Tuning the band gap of GeO2 (rutile) by strain along [110] under uniaxial stress

This memo reports a search for the strain along [110] under uniaxial stress at which GeO2 (rutile) has a band gap of 1.23 eV, to within 0.01 eV. All runs use PBE in VASP. Runs are available only at -0.75, 0, +0.75 and +1.5 %.

The first run, at 0 %, gives 1.20 eV. A second point is needed to find the direction, as the value is too low. At +0.75 % it is 1.17 eV. The next setting comes from a straight line through the last two runs, which hits the target at roughly -0.75 %. Nearest available is -0.75 %, with 1.23 eV. Since this is within tolerance, the search ends after three runs.